The search covers 13 crystals of space group F-43m that contain oxygen for a band gap of 2.9 eV, within 0.2 eV. Each candidate is run separately with r2SCAN in GPAW 26.7.0.

Earlier calculations already provide the volumes per atom of the candidates, shown here:

| candidate | volume per atom (Å³) |
|---|---|
| NaLaHfTiO6 | 12.65 |
| TiCO4 | 16.30 |
| KCaNbWO6 | 12.39 |
| ZnCdRh4O8 | 11.76 |
| TiSiO4 | 20.65 |
| BaSrZrTiO6 | 13.42 |
| BaSrZrSnO6 | 14.10 |
| TiSnO4 | 26.40 |
| BeWO4 | 19.96 |
| BaNaTiNbO6 | 12.54 |
| HfSiO4 | 23.19 |
| TiGeO4 | 22.77 |
| SrCaZrHfO6 | 13.92 |

For crystals of space group F-43m that contain oxygen, earlier results suggest that the band gap is mostly larger where the volume per atom is larger, so the choice follows the volume per atom. First up is TiSnO4, at 4.7 eV. This is too high. The next candidate should have a smaller volume per atom. TiSiO4, at 20.65 Å³, gives 4.6 eV. To come down, the next choice is TiCO4, whose volume per atom of 16.30 Å³ is smaller. It gives 3.9 eV. The result is too high. Next comes BaSrZrTiO6, whose volume per atom is smaller (13.42 Å³). It gives 2.8 eV. That matches the target of 2.9 eV, so this is the crystal sought, found after four runs.